**Screening crystals of three elements for a target band gap**

The question is which of 13 crystals of three elements reaches a band gap of 2.4 eV, within 0.2 eV. Each candidate is calculated in turn, with LDA in the unnamed code.

The candidates, with their known mean atomic mass:

```
candidate	structure	mean atomic mass (u)
LaWN3	R3c	73
CaTiO3	Imma	27
TlAsS2	P2_1/c	86
K2WO4	C2/m	47
ScOF	P4/nmm	27
GaCuSe2	chalcopyrite	73
Hf2N2O	P2_1/m	80
NbON	P1	41
SrZrO3	P4mm	45
BaTiO3	Amm2	47
ZnSiAs2	I-42d	61
RbAuBr3	cubic perovskite	104
Ti2AlC	P6_3/mmc	34
```

Earlier data on crystals of three elements: mean atomic mass and band gap mostly move in opposite directions. So a higher mean atomic mass points to a smaller band gap. This guides the selection.

First candidate: RbAuBr3. Its band gap comes out at 0.0 eV. Too low. So the next candidate has a lower mean atomic mass. This is ZnSiAs2, at 61 u. Result: 1.0 eV. This is too low. The next choice is NbON, whose mean atomic mass is lower, at 41 u. It gives 1.5 eV. The last result is too low, so the search moves to a lower mean atomic mass. CaTiO3 (27 u) gives 2.3 eV. This is the crystal we were looking for. No further candidate is needed.